Locating the biaxial strain in the (0001) plane at which Al5Ga5As2C6 (P3m1) attains a given mean nearest-neighbour distance

At which biaxial strain in the (0001) plane does the mean nearest-neighbour distance of Al5Ga5As2C6 (P3m1) come to 2.0822 Å, within 0.0008 Å? This was determined from PBEsol calculations performed in GPAW. Runs are available at -0.5, 0, +0.5 and +1 % and at no other settings.

At 0 %, the initial run gave a value of 2.0761 Å. The value obtained so far was too low. Since stretching a crystal usually moves its atoms apart, the next run used +1 %, which gave 2.0845 Å. A linear estimate based on the last two runs places the target near +0.73 %. We therefore calculated at +0.5 %, the closest available setting, and obtained 2.0803 Å. Although the target of 2.0822 Å is bracketed by the results for +0.5 % and +1 %, two neighbouring settings, neither lies within the tolerance, so the search stops without a match. The closest result is 2.0803 Å, obtained with +0.5 %. Interpolating linearly, the target would be reached at roughly +0.73 %.